A change in volume per atom of −2.290 %, within 0.200 %, is the target for a search among 10 point defects in crystals that contain oxygen. The calculations use r2SCAN in the unnamed plane-wave code, one candidate after another.

The table gives the distance to the site's neighbours of the candidates, known from earlier calculations.

| candidate | crystal structure | defect | mean distance to neighbours (Å) |
|---|---|---|---|
| Ba2SnO4 | I4/mmm | V-doped, cell of 35 atoms | 1.975 |
| WO3 | P4/ncc | 25% Rh | 1.883 |
| LaYTa2O8 | C2 | Nb-doped, cell of 48 atoms | 1.892 |
| LaTiO3 | Pnma | Zr-doped, cell of 40 atoms | 2.082 |
| Li2O | antifluorite | 2.5% Cd | 2.272 |
| MgZnO2 | P3m1 | Cu-doped, cell of 36 atoms | 1.981 |
| ScVO4 | I4_1/a | 10% Pb | 2.035 |
| Ti4O5 | I4/m | W-doped, cell of 36 atoms | 2.124 |
| ZrSiO4 | I4_1/amd | As-doped, cell of 48 atoms | 2.131 |
| Ca3SnO | Pm-3m | 12.5% Bi | 3.451 |

The search is guided by a trend seen in earlier results for point defects in crystals that contain oxygen: where the distance to the site's neighbours is larger, the change in volume per atom is mostly larger as well. For the first candidate, Cu-doped MgZnO2, the change in volume per atom comes out as −0.071 %. To lower the result, a crystal with a smaller distance to the site's neighbours is taken: WO3 with 25% Rh (1.883 Å). Its result is −2.330 %. Its result meets the target of −2.290 % within the tolerance, and the search among the crystals ends.